Target: a band gap of 3.94 eV, within 0.20 eV. The candidates are 11 crystals of space group F-43m. Their band gap is calculated one by one with BLYP in SIESTA.

Earlier calculations give the formation energy of each candidate. The table lists them.

| candidate | formation energy (eV/atom) |
|---|---|
| CsRbVF6 | -3.20 |
| TiSiO4 | -2.99 |
| CsRbSiF6 | -3.25 |
| ZnIn4CuO8 | -1.37 |
| MgZrInIr | -0.46 |
| TiAlCuIr | -0.72 |
| MgZrAlIr | -0.71 |
| TiAlNiCu | -0.49 |
| MgZnIn4O8 | -1.76 |
| CsRbGeF6 | -2.84 |
| ZnIn4CdO8 | -1.53 |

Earlier results for crystals of space group F-43m show a trend. Those with a higher formation energy mostly have a smaller band gap. This guides the choice. The rule applies only to crystals of space group F-43m.

The search starts with MgZrInIr. The result is 0.55 eV.

That is too low. The next candidate has a lower formation energy. It is MgZnIn4O8, with a formation energy of -1.76 eV/atom. It gives 1.25 eV.

The value falls short. A lower formation energy should help. TiSiO4 has -2.99 eV/atom and gives 3.93 eV.

That is the crystal looked for. No further candidates are needed.